Our goal: tune the strain along [001] under uniaxial stress until the volume per atom of NiGe (Pnma) comes to 12.717 Å³, to within 0.009 Å³. Each run is an LDA calculation done in CP2K. The settings we can run are -2, -1, 0, +1 and +2 %, and those are the only ones available to us.

Starting at 0 %, we get 12.667 Å³.

Here the physics tells us where to go: stretching a crystal usually gives it more volume. Our value is too low, so we step to +2 % and get 12.758 Å³.

A straight line through the last two runs reaches the target at about +1.1 %. The nearest setting we can use is +1 %, and it gives 12.713 Å³.

Close enough, so no further runs are needed.